### Films that contain nitrogen screened for ionisation energy

Among 9 films that contain nitrogen, I searched for one with an ionisation energy of 5.7 eV, within 0.1 eV. The calculations used PBE+D3 in SIESTA, one candidate per run. I took structures that had already been relaxed with PBE.

The band gap of every candidate is already known from earlier calculations. I have listed them below.

```
candidate       crystal structure    film  band gap (eV)
AlN(11-20)               wurtzite   9.4 Å           3.04
AlCuNCl(11-20)               P3m1   6.5 Å           1.55
Si3N4(0001)                P6_3/m   7.3 Å           1.77
Al2InN3(11-20)               P3m1   4.9 Å           0.78
ZnGeN2(100)                Pna2_1  13.8 Å           1.08
GaN(10-10)               wurtzite  11.2 Å           1.52
Mg2SiSnN4(100)                I-4   4.7 Å           0.74
GaAlN2(010)                    Cm   4.8 Å           1.58
NaGeN(11-20)               P6_3mc   4.7 Å           1.23
```

Earlier results tell us something about films that contain nitrogen. When the band gap is larger, the ionisation energy is mostly higher too. I relied on that.

The search began with AlCuNCl(11-20). That gives 5.2 eV. The result is below the target. I moved to a crystal with a larger band gap, Si3N4(0001) with 1.77 eV. It comes out at 5.7 eV. This is the one. The search among the crystals stops here.